### Setting the volume per atom of MoS2 (3R-MoS2 type) through the biaxial strain in the plane normal to [001]

Target: a volume per atom of 17.01 Å³ for MoS2 (3R-MoS2 type), within 0.02 Å³. The setting varied is biaxial strain in the plane normal to [001], and each run is carried out with PBE+D3(BJ) in the unnamed plane-wave code. The workflow supports runs at the following settings only: -2.91, -2.36, -1.86, -1.04, -0.85, -0.54, 0 and +2.28 %.

The first run, at -2.91 %, gives 16.49 Å³.
At this point the result is too low. It is known that stretching a crystal usually gives it more volume, so the search moves to -1.86 %, obtaining 16.75 Å³.
A straight line through the last two runs reaches the target at about -0.81 %. The nearest available setting is -0.85 %, which gives 17.00 Å³.
That is within the tolerance of the target value, and no further runs are needed.

Each run discussed in this section appears in the table below, listed in the order in which it was made.

```
strain (%)	volume per atom (Å³)
-2.91	16.49
-1.86	16.75
-0.85	17.00
```